Question: which of 10 crystals that contain gold has a Young's modulus of 47 GPa, within 4 GPa? We calculate the Young's modulus with PET-OMat-S in UPET 0.3.1, one candidate at a time. Here is the volume per atom of each candidate, known from earlier calculations:

```json
[
  {"candidate": "Zr2InNiAu", "structure": "Cmmm", "volume per atom (Å³)": 19.091},
  {"candidate": "Au5Pd3", "structure": "I4/mmm", "volume per atom (Å³)": 16.868},
  {"candidate": "Co2AuSn", "structure": "P4/mmm", "volume per atom (Å³)": 14.686},
  {"candidate": "NiAu5Sn6", "structure": "R-3", "volume per atom (Å³)": 22.671},
  {"candidate": "In2CuAu", "structure": "P-3m1", "volume per atom (Å³)": 21.299},
  {"candidate": "CsRbAu2", "structure": "P4/mmm", "volume per atom (Å³)": 39.280},
  {"candidate": "AuRuGe2", "structure": "Pmn2_1", "volume per atom (Å³)": 16.915},
  {"candidate": "AuPt7", "structure": "Fm-3m", "volume per atom (Å³)": 15.837},
  {"candidate": "GaAuTe2", "structure": "R3m", "volume per atom (Å³)": 31.900},
  {"candidate": "Li3Au", "structure": "Fm-3m", "volume per atom (Å³)": 15.486}
]
```

In earlier results for crystals that contain gold, volume per atom and Young's modulus mostly move in opposite directions: a larger volume per atom, a lower Young's modulus. That tells us where to look.

Starting with Co2AuSn, we get a Young's modulus of 162 GPa. The result is above the target, so we move to a larger volume per atom. GaAuTe2 has 31.900 Å³ and gives 33 GPa. Too low, so we go to a smaller volume per atom: NiAu5Sn6 (22.671 Å³), which gives 46 GPa. That settles it. This crystal is the one looked for.